At which biaxial strain in the (001) plane does the mean nearest-neighbour distance of LaH2 (fluorite) hit 2.4248 Å, within 0.0007 Å? We find out by running PBEsol calculations in VASP. We can run the calculations at -1, -0.5, 0, +0.5 and +1 % and at no other settings.

The first run, at -0.5 %, gives 2.4179 Å. So far the result is too low. We know that stretching a crystal usually moves its atoms apart, so that points to +0.5 % as the next setting. It gives 2.4248 Å. That is inside the tolerance, so the search stops here after two runs.